This search varies the number of layers for BN (Fmm2). The target effective hole mass is 0.86 mₑ, within 0.02 mₑ. Each run is a calculation with GLLB-SC in GPAW. These calculations start from structures relaxed with another method, rev-vdW-DF2. The choice of setting is limited to 1, 2, 3 and 5 layers.

First run at 5 layers. Result: 1.56 mₑ. Run 1 was at an end of the available range. The value was too high. The search continues on the one remaining side. Setting 3 layers gives 0.87 mₑ. The result is close enough to the target. No further run is needed.